At which biaxial strain in the (001) plane does the mean nearest-neighbour distance of LiMnAs (P4/nmm) come to 2.527 Å, within 0.001 Å? Calculations with PBEsol, run in GPAW, are used to settle this. Calculations are limited to a fixed set of settings, namely -0.5, 0, +0.5 and +1 %.

The first run, at 0 %, gives 2.517 Å.

The value obtained so far is too low. Because stretching a crystal usually moves its atoms apart, the search moves to +1 %, which gives 2.527 Å.

The value is close enough to the target, and the workflow ends the search at this point.